### Finding a target elastic constant C44 among crystals of four elements

Which of 16 crystals of four elements has an elastic constant C44 of 86.1 GPa, within 7.0 GPa? The elastic constant C44 is calculated for one candidate at a time with PET-MAD-S 1.6 in UPET 0.3.1.

Earlier calculations give the volume per atom of each candidate:

\begin{tabular}{lrr}
\hline
candidate & structure & volume per atom (Å³) \\
\hline
Al2Ga2B3As7 & I-4m2 & 18.662 \\
RbWP2F & P4/mmm & 19.781 \\
Y4Zn2CuIr & R-3m & 21.278 \\
ZrHfTi2N4 & R-3m & 10.733 \\
Si4Ge2SnC3 & P3m1 & 15.290 \\
TiWGeC & R3m & 13.357 \\
AlGa2SbP2 & I-4m2 & 22.996 \\
Zr2Ti2CN3 & R-3m & 11.057 \\
ZrHfAl4C5 & R3m & 11.924 \\
Li2PbSbP & P4mm & 23.436 \\
Al2Ga3BiN6 & P3m1 & 12.301 \\
Zn3HgTe2Se2 & P3m1 & 27.228 \\
TiAlMo2C2 & P6\_3/mmc & 12.209 \\
Cs2Mg2SbP & P4mm & 32.367 \\
Cd3HgTe2Se2 & P3m1 & 32.175 \\
TaNbCN & P-6m2 & 11.229 \\
\hline
\end{tabular}

In earlier results for crystals of four elements, the elastic constant C44 is mostly lower when the volume per atom is larger. This is used to choose the next candidate. The search starts with ZrHfTi2N4, which gives 180.6 GPa. To bring the value down, AlGa2SbP2 is taken next, with a larger volume per atom of 22.996 Å³. It gives 53.9 GPa. Linear estimate: volume per atom about 19.879 Å³. Nearest remaining candidate: RbWP2F, at 19.781 Å³. Result: 50.4 GPa. RbWP2F does not follow the rule of thumb: its result moved away from the target. Other factors besides volume per atom play a part. To bring the value up, Si4Ge2SnC3 is taken next, with a smaller volume per atom of 15.290 Å³. It gives 50.2 GPa. Contrary to the rule of thumb, Si4Ge2SnC3 is further from the target than the previous candidate. The volume per atom is not the only factor. Since the value is below the target, a candidate with a smaller volume per atom follows: Zr2Ti2CN3, at 11.057 Å³. Result: 184.2 GPa. Joining the last two results by a straight line, the target corresponds to a volume per atom near 14.156 Å³. Next is TiWGeC, at 13.357 Å³, giving 80.9 GPa. It matches the target of 86.1 GPa. Search complete after six runs.